Choosing among crystals of three elements by transverse speed of sound

Which crystal has a transverse speed of sound of 3.3 km/s, within 0.1 km/s? There are 8 crystals of three elements to choose from. We calculate the transverse speed of sound for one at a time, with PBEsol in CP2K. Each candidate's volume per atom is known from earlier calculations and is shown in the table.

```
candidate,volume per atom (Å³)
YInN2 (P3m1),16.790
Li3Cl2F (I4/mmm),14.204
LuPdSb (half-Heusler),22.581
SrPbO3 (cubic perovskite),15.897
CuPd2Sn (P4/mmm),15.556
PdPb2O3 (Immm),16.002
SrGeO3 (cubic perovskite),11.436
ZnGeN2 (R-3m),9.760
```

To choose, we look at earlier results for crystals of three elements. There, a lower transverse speed of sound mostly goes with a larger volume per atom. The first candidate is LuPdSb. Its transverse speed of sound comes out as 2.2 km/s. Too low. We move to a smaller volume per atom and choose YInN2 (16.790 Å³). This gives 2.5 km/s. We are too low. A crystal with a smaller volume per atom should help. Li3Cl2F has 14.204 Å³ and gives 3.3 km/s. This matches the target of 3.3 km/s, so this crystal is the answer.